For Sc3Al3Ga5BN12 (P31m), which share of Ga replaced by In gives a density of 4.87 g/cm³? Within 0.03 g/cm³ is close enough. Calculations with r2SCAN+D3(BJ)-ATM in the unnamed plane-wave code will tell. We can only run the calculations at 0, 40, 60, 80 and 100 %.

At 0 %, the starting point, the value is 4.57 g/cm³.

The first setting was the outermost one available. Its value was too low. So the remaining choices all lie on one side. We try 60 % next and obtain 4.99 g/cm³.

On a straight line through the last two results, the target lies at about 43 %. At 40 %, the nearest available setting, we get 4.88 g/cm³.

The result falls within the tolerance. No further runs are needed.

The runs above are summarised in the table that follows, in the order in which they were made.

| share replaced (%) | density (g/cm³) |
|---|---|
| 0 | 4.57 |
| 60 | 4.99 |
| 40 | 4.88 |